The aim here is to find which of 12 films with (010) faces has a band gap of 2.6 eV within 0.1 eV, calculating the band gap with HSE06 in VASP for one candidate at a time.

Previous calculations supply the mean nearest-neighbour distance for all candidates, listed in the table that follows.

```
candidate           crystal structure    film  mean nearest-neighbour distance (Å)
AlGa2As2P(010)                   Imm2  17.8 Å                                2.393
InAlN2(010)                    Pna2_1  16.6 Å                                1.927
KTlO(010)                        C2/m   7.2 Å                                2.388
NbAlO4(010)                  P2_12_12   9.9 Å                                1.851
Cu2SiSeS2(010)                   Imm2  11.0 Å                                2.187
Al2BAs3(010)                     Imm2  17.1 Å                                2.220
Al4GaAsP4(010)                     Cm   5.8 Å                                2.345
ZnInAgTe3(010)                     Cm   6.7 Å                                2.671
SiGeN2O(010)                       Cc  11.3 Å                                1.677
Al3Ga3Sb2As3P(010)                 Cm   6.1 Å                                2.453
Al4Sb2AsP(010)                     Cm  10.4 Å                                2.448
CaAl2O4(010)                   P2_1/m   5.7 Å                                1.924
```

Earlier results for films with (010) faces show that those with a larger mean nearest-neighbour distance mostly have a smaller band gap, and this guided the choice of candidates.

Starting with AlGa2As2P(010), the calculation yields 1.6 eV. To raise the value, the search moves to a smaller mean nearest-neighbour distance and takes Cu2SiSeS2(010) (2.187 Å), which gives 1.5 eV. The value for Cu2SiSeS2(010) runs counter to the rule of thumb and moves away from the target, so the mean nearest-neighbour distance alone does not settle the matter, and the search continues. Being too low, the result leads to InAlN2(010), a candidate with a smaller mean nearest-neighbour distance of 1.927 Å. Its calculation gives 2.6 eV. That matches 2.6 eV within the tolerance, so this crystal is the one being looked for.